# Finding the biaxial strain in the (001) plane that gives Ta (bcc) a wanted phonon-limited resistivity at 300 K

The task: find the biaxial strain in the (001) plane at which Ta (bcc) has a phonon-limited resistivity at 300 K of 13.55 μΩ cm, to within 0.20 μΩ cm. Each run is a PBEsol calculation in the unnamed code. Keep in mind that runs can be done at 0, +1, +2 and +3 % and nowhere in between.

The search begins at 0 %, which gives 12.46 μΩ cm. The first result, taken at an end of the range, was too low. That leaves settings on one side only, so we go on with +2 %, which yields 13.91 μΩ cm. The runs at 0 % and +2 % lie on either side of the target, so we go to +1 % between them and get 13.00 μΩ cm. Here the search ends without a match. The results for +1 % and +2 % bracket 13.55 μΩ cm, but neither is close enough. The best available is +2 %, giving 13.91 μΩ cm. Straight-line interpolation puts the target at about +1.6 %.